At which pressure does the lattice parameter a of AlGaIn2N4 (P3m1) reach 3.30 Å, within 0.01 Å? I ran revPBE calculations in SIESTA to find out. The settings we could run are 0, 3, 6, 9 and 12 GPa. Nothing in between was computed.

Run 1 at 9 GPa comes out at 3.32 Å.

Pressure usually shortens the lattice parameters. Given that the value is too high, 12 GPa is the sensible next setting, and it gives 3.30 Å. Close enough to the target of 3.30 Å. Done after two runs.